**How I found the thickness of a film with (110) faces for a chosen mean nearest-neighbour distance in Pb5Se3S2 (C2/m)**

I searched for the thickness of a film with (110) faces at which the mean nearest-neighbour distance of Pb5Se3S2 (C2/m) comes to 2.734 Å, with a tolerance of 0.007 Å, running PBE in the unnamed code. Keep in mind that I can only compute at 4.1, 8.2, 12.3 and 16.4 Å.

I started at 12.3 Å and got 2.848 Å. The value is above the target, and with a single point I can't tell the direction, so I tried 8.2 Å next, which gives 2.782 Å. That moves toward the target but falls short, so I pushed on to 4.1 Å. The result is 2.734 Å. That is within the tolerance, so I stopped there.